Calculations with PET-OMat-S (UPET) are used to find the share of Ga replaced by In that brings the mean nearest-neighbour distance of Sc3Al3Ga5BN12 (P31m) to 1.9418 Å, within 0.0030 Å. Calculations are available only at the following settings: 0, 40, 60, 80 and 100 %.

Starting at 80 %, the calculation returns 1.9306 Å.
The result is below the target. A single run does not indicate the direction, so 100 % is tested next, giving 1.9410 Å.
Result: 100 %, giving 1.9410 Å (target 1.9418 Å). Total: two runs.